Going through crystals that contain gallium to match a shear modulus

Let's search 12 crystals that contain gallium for one whose shear modulus comes to 92 GPa, within 3 GPa, calculating one candidate at a time with PET-OMAD-S in UPET 0.3.1.

We can write down the mean nearest-neighbour distance for each candidate, since earlier calculations already give it:

\begin{tabular}{lrr}
\hline
candidate & structure & mean nearest-neighbour distance (Å) \\
\hline
GaInO3 & R3c & 1.98 \\
Al3GaO6 & Cm & 1.80 \\
GaInP2 & P3m1 & 2.41 \\
Al3GaSbAs3 & Cm & 2.48 \\
Ga2AsP & I-42d & 2.38 \\
Zr3HfGa2 & Fmm2 & 2.78 \\
Al4GaIn2BN8 & Cm & 1.83 \\
Ga2CS & P3m1 & 2.07 \\
GaInCu2Se4 & I-4 & 2.42 \\
Ti3GaN4 & Pm-3m & 2.11 \\
Al3Ga3SbN5 & Cm & 1.96 \\
AlGa4Sb5 & I-4m2 & 2.65 \\
\hline
\end{tabular}

Going by earlier results for crystals that contain gallium, those whose mean nearest-neighbour distance is larger mostly have a shear modulus that is lower. That steers the next pick. Our first calculation is for Al3Ga3SbN5, which comes to 70 GPa. The result lies below the target. The next candidate therefore has a smaller mean nearest-neighbour distance, namely Al3GaO6 at 1.80 Å, and gives 94 GPa. So this is the crystal we were looking for.